### Finding the share of N replaced by P at which AlN (wurtzite) reached a chosen volume per atom

I wanted to know at which share of N replaced by P the volume per atom of AlN (wurtzite) would come to 20.60 Å³, within 0.50 Å³. This was worked out with PET-OMAD-S calculations in UPET 0.3.1. For this question, the available settings were 0, 16.7, 66.7, 83.3 and 100 %, and each run used one of these values.

The first run, at 83.3 %, gave 18.31 Å³. The value was below the target. Since one run could not show the direction, a second run was made at 66.7 %, which gave 16.31 Å³. The direction was wrong. A run on the other side, at 100 %, gave 20.48 Å³. As this was close enough to 20.60 Å³, the search was finished.